## The surface energy of films with (11-20) faces: a search for a set value

Which of 10 films with (11-20) faces has a surface energy of 1.859 J/m², within 0.090 J/m²? We calculate the surface energy for one candidate at a time, with MACE-MPA-0 in MACE. We already have the mean nearest-neighbour distance for all candidates from earlier calculations. They are listed below.

| candidate | crystal structure | film | mean nearest-neighbour distance (Å) |
|---|---|---|---|
| CdZnS2(11-20) | R3m | 8.0 Å | 2.37 |
| Li2SnN2(11-20) | P-3m1 | 8.1 Å | 2.09 |
| SiC(11-20) | R-3m | 7.7 Å | 1.69 |
| ZrVC2(11-20) | R-3m | 9.3 Å | 2.07 |
| ZrWC2(11-20) | P-6m2 | 9.3 Å | 2.15 |
| PdRuSi4(11-20) | R-3m | 8.1 Å | 2.44 |
| SrAlSi(11-20) | P-6m2 | 8.5 Å | 2.73 |
| VCoP2(11-20) | P6_3/mmc | 4.9 Å | 2.24 |
| Ca2BrN(11-20) | R-3m | 7.3 Å | 2.48 |
| Zn2TeS(11-20) | R3m | 4.0 Å | 2.37 |

The mean nearest-neighbour distance helps us here. In earlier results for films with (11-20) faces, crystals with a larger mean nearest-neighbour distance mostly had a lower surface energy.

We start with Ca2BrN(11-20). The result is 0.755 J/m². The result is too low. A crystal with a smaller mean nearest-neighbour distance should help. We choose ZrWC2(11-20), at 2.15 Å, and get 2.872 J/m². This is too high. So we pick a crystal with a larger mean nearest-neighbour distance: PdRuSi4(11-20), with 2.44 Å. It gives 1.114 J/m². This is too low. So we pick a crystal with a smaller mean nearest-neighbour distance: VCoP2(11-20), with 2.24 Å. It gives 1.774 J/m². This crystal meets the target of 1.859 J/m². The search ends after four runs.